# Finding a match for a specified minimum direct gap among crystals that contain tellurium

The goal was to identify which of 10 crystals that contain tellurium has a minimum direct gap of 1.949 eV to within 0.200 eV. For this purpose, the minimum direct gap was calculated with TASK in GPAW 26.7.0, one candidate after another. Structural relaxation had been carried out separately with r2SCAN before the properties were computed. The mean atomic mass of each candidate is already known and is listed in the following table.

```
candidate       structure  mean atomic mass (u)
ReTeS               F-43m                   115
Mg4Te3Se            P-4m2                    70
LiBiTe2              R-3m                   118
K3TeF               Pm-3m                    53
Cd4Te3Se            P-4m2                   114
InCu2BTe4             I-4                    95
HfRuTe       half-Heusler                   136
Ge2Sb2Te4Se            Cm                   109
Zn5HgTe5S            P3m1                   100
Na3TeF              Pm-3m                    43
```

For crystals that contain tellurium, a higher mean atomic mass has mostly been found alongside a smaller minimum direct gap in earlier results, which informed the order in which candidates were examined.

The initial calculation, for HfRuTe, gives 0.863 eV. The value falls short of the target, and we therefore selected LiBiTe2, whose mean atomic mass of 118 u is lower. Its calculation gives 1.955 eV. The crystal thus meets the target of 1.949 eV within the tolerance and is the one the search was aimed at.